For LiZnP (half-Heusler), the biaxial strain in the (001) plane is adjusted until the minimum direct gap comes to 2.689 eV, within 0.010 eV. The minimum direct gap is calculated with mBJ in VASP. The input structures had been relaxed with PBE. Runs are available only at -2, -1, 0, +1 and +2 %.

Starting at 0 %, the calculation gives 2.591 eV.

This is too low. One run does not show which way to go, so a second run is made at +1 %. It gives 2.467 eV.

A straight line through the last two runs reaches the target at about -0.8 %. The nearest available setting is -1 %. It gives 2.657 eV.

The result is closer but not yet there. A run further on, at -2 %, gives 2.694 eV.

No further runs are needed. The tolerance is met.

An exact value of 2.689 eV would lie at about -1.86 %, by interpolation between the runs.